In search of the right pressure: the density of HfSnS4 (Cmmm)

At which pressure does the density of HfSnS4 (Cmmm) reach 5.17 g/cm³, within 0.01 g/cm³? Calculations with PET-MAD-S 1.6 in UPET 0.3.1 are used to answer this question. Within this study, a crystal can be computed at 0, 0.5, 1 and 1.5 GPa only.

An initial run is made at 1 GPa, and it gives 5.24 g/cm³.

It is well established that pressure raises the density. As the current result was too high, the setting 0.5 GPa was the sensible next choice, and it returned 5.21 g/cm³.

The two latest results, joined by a straight line, suggest about -0.17 GPa. At 0 GPa, the closest available value, the calculation gives 5.17 g/cm³.

The value is acceptably close to 5.17 g/cm³, and no further runs are required.